Using PBEsol in VASP 6.6.1, runs at several settings of share of Si replaced by Sn are made until the lattice parameter a of Si3Ge3N8 (Pm) lies within 0.0300 Å of 7.9910 Å. The setting must be one of 0, 33.3, 66.7 and 100 %, as no other runs are possible.

At 66.7 %, the first run gives 8.2520 Å. Too high so far. A second run at 100 %, needed to see the direction, gives 8.4275 Å. Wrong direction: the value moved away from the target, so 33.3 % is tried on the other side and gives 7.9859 Å. The search therefore ends here, after three runs, with a result close enough to 7.9910 Å. An interpolation between the runs puts exactly 7.9910 Å at about 33.9 %.